# Which of the crystals of space group R-3m meets a set density

Which of 12 crystals of space group R-3m has a density of 3.97 g/cm³, within 0.30 g/cm³? To answer this, PBE calculations in CP2K were run for one candidate at a time.

The mean atomic mass of each candidate was already known and is listed below.

```
candidate,mean atomic mass (u)
TiGeN2,37.13
FeCoSi4,37.85
Sc2GaInN4,41.31
TiPbN2,70.77
Ga2CO,41.86
NaLi6BiO6,26.40
CoPtSi4,61.06
PtRh,149.00
LuNbC2,72.97
TiSnN2,48.65
MgSi2,26.82
RhRu,101.99
```

The choice of candidates followed a trend seen in earlier results for crystals of space group R-3m: where the mean atomic mass was higher, the density was mostly higher as well. First, TiPbN2 was calculated. Its density came out as 8.74 g/cm³. The result lay above the target. The next candidate, NaLi6BiO6, had a lower mean atomic mass (26.40 u) and gave 3.97 g/cm³. With this result inside the tolerance, the crystal was identified and no further candidates were examined. The search used two runs.